## Looking for the share of N replaced by P that gives YN (rock salt) the wanted longitudinal speed of sound

Task: tune the share of N replaced by P until YN (rock salt) has a longitudinal speed of sound of 6.5 km/s, within 0.1 km/s. All runs are PET-OMat-S in UPET. The available settings are limited to 0, 25, 50, 75 and 100 %, and the answer must be sought among these.

First run at 100 %: 6.0 km/s. First run was at the edge of the available settings, and the value fell short. That leaves only settings on one side to try. Running 75 % next: 6.1 km/s. Right direction, not far enough yet. Next is 25 %: 6.7 km/s. From a straight line through the two latest results, the target should be near 42 %. At 50 %, the closest option, the result is 6.5 km/s. That matches 6.5 km/s within the tolerance. Search finished.

The table below collects the runs above, oldest first.

```
share replaced (%)  longitudinal speed of sound (km/s)
100                                                6.0
75                                                 6.1
25                                                 6.7
50                                                 6.5
```